The target is a band gap of 2.04 eV for YSc3B2N6 (Cm), with an accepted deviation of 0.01 eV. The required biaxial strain in the (100) plane is found from a series of PBEsol calculations in VASP 6.6.1. Runs are possible at the following settings only: -3, -2, -1 and 0 %.

The search is started at 0 %, where 2.06 eV is found.

With the first run made at a limit of the range and its value too high, settings on only one side are left for consideration. −1 % is selected next. The result is 2.01 eV.

Neither −1 % nor 0 % gives a result within the tolerance, although the target of 2.04 eV lies between their results and no setting exists between them. The nearest result is 2.06 eV, obtained for 0 %. By straight-line interpolation, the target would be reached at about −0.4 %.